Screening crystals that contain tellurium for a target Young's modulus

The question is which of 9 crystals that contain tellurium has a Young's modulus of 23.8 GPa, within 1.0 GPa. We calculate the Young's modulus with PET-MAD-S 1.6+D3(BJ) in UPET 0.3.1, one candidate at a time. For each candidate, the volume per atom is known from previous calculations, as listed below.

```
candidate	volume per atom (Å³)
Mg2HgTe2Se (Imm2)	31.444
GeSnTeS3 (P1)	27.857
Mo4Te2SeS5 (Pm)	20.047
HgTe (zinc blende)	34.883
Zn2Cd3Te5 (R3m)	31.824
Hg4TeSe3 (P-43m)	30.630
W2TeSe3 (P2_1/m)	22.032
In4TeS3 (Pm)	25.829
Al4Te2SeS (P31m)	27.261
```

A useful guide comes from earlier results for crystals that contain tellurium: where the volume per atom is larger, the Young's modulus is mostly lower.

1. A first run for GeSnTeS3 yields 32.2 GPa.
2. That is too high, so the next candidate should have a larger volume per atom. We chose Hg4TeSe3, whose volume per atom is 30.630 Å³, and it gives 32.6 GPa.
3. The result for Hg4TeSe3 moved away from the target, against the rule of thumb, so the volume per atom is not all that counts. Since the value is too high, we picked HgTe, which has a larger volume per atom of 34.883 Å³. The result is 23.9 GPa.

With this value inside the tolerance, the search is complete and this crystal is the answer.